### Crystals that contain oxygen screened for a given effective electron mass

The question is which of 17 crystals that contain oxygen has an effective electron mass of 0.65 mₑ, within 0.04 mₑ. The effective electron mass is calculated for one candidate at a time with revPBE in FLEUR. The calculations were done on structures that had previously been relaxed with PBEsol.

For reference, minimum direct gap is listed below for all candidates, taken from calculations made earlier.

| candidate | structure | minimum direct gap (eV) |
|---|---|---|
| GeSnCO | R3m | 1.6 |
| Ag4SO | P-43m | 0.9 |
| ScAl2InO6 | P-3m1 | 3.3 |
| ZrO2 | P2_1/c | 3.8 |
| HfSiSn2O8 | Cmmm | 2.3 |
| Cu4SO | P-43m | 1.2 |
| KTaO3 | cubic perovskite | 2.9 |
| BaSrHf2O6 | Fm-3m | 3.8 |
| Au4SO | P-43m | 1.2 |
| ZnCdSn2O6 | R3 | 1.5 |
| SrTi2PbO6 | Fm-3m | 2.0 |
| Li2TaNbO6 | R-3 | 3.1 |
| MgCdSn2O6 | R3 | 2.0 |
| LiInO2 | P6_3/mmc | 2.1 |
| HfO2 | P2_1/c | 4.2 |
| Mg3Sn2O5 | I4/mmm | 1.3 |
| TiO2 | I4_1/amd | 2.5 |

The candidates were chosen with the help of a trend seen in earlier results for crystals that contain oxygen: where the minimum direct gap is larger, the effective electron mass is mostly larger as well.

The first candidate is KTaO3, for which 0.41 mₑ is obtained.

The value lies below the target, and a candidate with a larger minimum direct gap is taken: ZrO2 (3.8 eV), which gives 1.44 mₑ.

Following a straight line through the last two results, a minimum direct gap of about 3.1 eV should fit. Li2TaNbO6, with 3.1 eV, is the nearest remaining and gives 0.63 mₑ.

The target of 0.65 mₑ is met within the tolerance, so this crystal is the one that was looked for.